Among 15 crystals of space group R3m that contain carbon, we look for one whose minimum optical phonon frequency equals 123 cm⁻¹, within 6 cm⁻¹, calculating one candidate after another with PBE in the unnamed plane-wave code. For each candidate, earlier calculations supply the volume per atom, shown in the table that follows.

```
candidate	volume per atom (Å³)
SnC	16.437
In2CO	17.126
TaAlWC	14.248
VBC2	8.979
TaVSiC	12.952
ZrSi4C5	11.614
HgSnCO	17.190
GePb2C	26.159
ZrHfAl4C5	12.038
TiTaSiC	13.614
Al2CO	11.637
NbBC2	10.314
Ga2CO	12.806
In2CS	21.553
TiAlWC	13.737
```

Earlier results for crystals of space group R3m that contain carbon show that those with a larger volume per atom mostly have a lower minimum optical phonon frequency. This guides the choice of the next candidate. We start with VBC2, which gives 203 cm⁻¹. Too high, so we turn to SnC, whose volume per atom of 16.437 Å³ is larger. It gives 65 cm⁻¹. We next calculate TiTaSiC, whose volume per atom of 13.614 Å³ lies nearest to the estimate of about 13.302 Å³ from a straight line through the last two results. It gives 143 cm⁻¹. A straight line through the last two results puts the target at a volume per atom of about 14.338 Å³. Of the remaining candidates, TaAlWC comes nearest (14.248 Å³) and gives 121 cm⁻¹. This crystal is the one the search looks for, so the search ends here.